At what pressure does the lattice thermal conductivity at 300 K of LaAlO3 (R-3c) reach 8.56 W/(m K), within 0.10 W/(m K)? Calculations with PBEsol in Quantum ESPRESSO were used to find out. Bear in mind that we can only look at 0, 2, 4 and 8 GPa, since those are the settings for which runs can be done here.

A first calculation at 0 GPa yields 7.70 W/(m K). The first run sat at one end of the available settings and its value came out too low. That leaves only the settings on one side, so the next run uses 4 GPa, which gives 8.78 W/(m K).

The target lies between the results at 0 GPa and 4 GPa, so the next run is at 2 GPa, between the two. It gives 8.22 W/(m K). The search ends without a match. Settings 2 GPa and 4 GPa sit next to each other and bracket the target of 8.56 W/(m K), yet both miss it by more than the tolerance. Of the two, 4 GPa comes closest at 8.78 W/(m K), and linear interpolation puts the target at roughly 3.2 GPa.

All runs mentioned so far are collected in the following table, in the order they were carried out.

\begin{tabular}{lr}
\hline
pressure (GPa) & lattice thermal conductivity at 300 K (W/(m K)) \\
\hline
0 & 7.70 \\
4 & 8.78 \\
2 & 8.22 \\
\hline
\end{tabular}